### Finding the biaxial strain in the (010) plane at which Sc3AlN4 (Pm) reaches a given minimum direct gap

For Sc3AlN4 (Pm), a minimum direct gap of 1.621 eV is wanted, with a tolerance of 0.010 eV. The biaxial strain in the (010) plane is changed from run to run, and the minimum direct gap is calculated each time with PBE in CP2K 2026.2. It should be kept in mind that runs are possible at -3, -2, -1 and 0 % and at no other settings.

To begin with, a calculation is made at 0 %. It gives 1.689 eV. The search was started at an extreme setting, and the result came out too high. Only one direction is left open. With -1 %, the next run yields 1.617 eV. This is within the tolerance, so the search is complete. When the results of the runs are interpolated, a setting of about -0.94 % is found for exactly 1.621 eV.